# Finding the biaxial strain in the (010) plane that gives W2MoO9 (Cmmm) a target density

This page tracks a search for the biaxial strain in the (010) plane that brings the density of W2MoO9 (Cmmm) to 5.16 g/cm³ within 0.01 g/cm³, with each run done in UPET at the PET-OMat-S level. Runs are only possible at the following settings: 0, +1, +2 and +3 %.

At 0 %, the first calculation yields 5.43 g/cm³.
Our current value is too high. Physics points the way here: stretching a crystal usually lowers its density. Following that, we moved to +1 % and obtained 5.33 g/cm³.
A linear estimate based on the last two runs suggests about +2.7 %, so the next run is at +3 %, which comes out at 5.16 g/cm³.
With that, the result sits within the tolerance of the target, and the search closes after three runs.